The question here is which biaxial strain in the (0001) plane gives Mo4Se7S (P3m1) a mean nearest-neighbour distance of 2.502 Å, to within 0.001 Å. Calculations with PBE+D3(BJ), run in VASP, are used to answer it. Within this protocol, a run can be made at each of -1.6, -0.8, 0, +0.8 and +1.6 %, and at no setting outside this list.

The first run, at 0 %, gives 2.507 Å.

The present result is too high, and stretching a crystal usually moves its atoms apart. This points to -1.6 % as the next setting. There the value comes out at 2.497 Å.

Assuming a straight-line dependence through the last two runs, the target would be met at about -0.80 %. At -0.8 %, the nearest available setting, the result is 2.502 Å.

This value satisfies the tolerance, so the protocol stops at this point.